## Search over pressure for a target band gap in HfTiO4 (R-3m)

This search aimed to find the pressure that brings the band gap of HfTiO4 (R-3m) to 1.590 eV, within 0.005 eV. All runs used PBEsol in CP2K 2026.2. Only the settings 0, 5, 10, 15 and 20 GPa were available for the runs.

We started at 0 GPa, which gave 1.556 eV.
After the first run at the end of the range gave too low a value, the only settings left were on one side of it. We ran 10 GPa next. The result was 1.616 eV.
Following a straight line through the last two points, the target should be reached near 5.7 GPa. We used 5 GPa, the nearest available setting, and obtained 1.587 eV.
This was within the tolerance, so the search ended after three runs.

All runs described above are listed below in the order in which they were made.

| pressure (GPa) | band gap (eV) |
|---|---|
| 0 | 1.556 |
| 10 | 1.616 |
| 5 | 1.587 |